At which strain along [001] under uniaxial stress does the band gap of BC2N (P222_1) come to 2.032 eV, within 0.010 eV? Calculations with LDA, run in SIESTA, are used to find out. The geometries come from an earlier relaxation with PBEsol. Calculations are available only at -1, 0, +1 and +2 %.

The first run, at 0 %, gives 2.132 eV. The value is above the target. One run alone does not indicate the direction, so a second is made at +2 %, giving 2.244 eV. A linear estimate from the last two runs puts the target at roughly -1.8 %. The closest setting available is -1 %, and it gives 2.031 eV. That is close enough to the target of 2.032 eV, and the search stops after three runs.